We look for the biaxial strain in the (0001) plane that brings the strain normal to the plane of BaTiO3 (R3m) to 0.73 %, within 0.07 %, using PET-OMat-S+D3(BJ) calculations in UPET 0.3.1. We can compute the crystal only at -2.4, -1.2, +1.2 and +2.4 %.

The search opens at -1.2 % with a result of 0.35 %. So far the result is too low, and physics points the way: a crystal that is stretched in a plane usually gets thinner across it. The search therefore tries -2.4 % and obtains 0.77 %. This result lies close enough to the target of 0.73 %, and the search ends after two runs. An interpolation between the runs places exactly 0.73 % near -2.29 %.